### Search over share of In replaced by Al for a chosen formation energy of In3AsP2 (Cm)

Question: at which share of In replaced by Al does the formation energy of In3AsP2 (Cm) reach -0.34 eV/atom, within 0.02 eV/atom? I answer it with PBEsol calculations in VASP 6.6.1. My calculations are restricted to 0, 33.3, 50, 83.3 and 100 %, so the answer has to come from those runs.

Run 1, at 33.3 %, gives -0.29 eV/atom. Too high, and the direction is unknown after one run. Second run at 83.3 %: -0.45 eV/atom. From a straight line through the last two runs the target should lie at about 49 %. At 50 %, the closest I can use, I get -0.34 eV/atom. This is close enough to -0.34 eV/atom, and the search ends.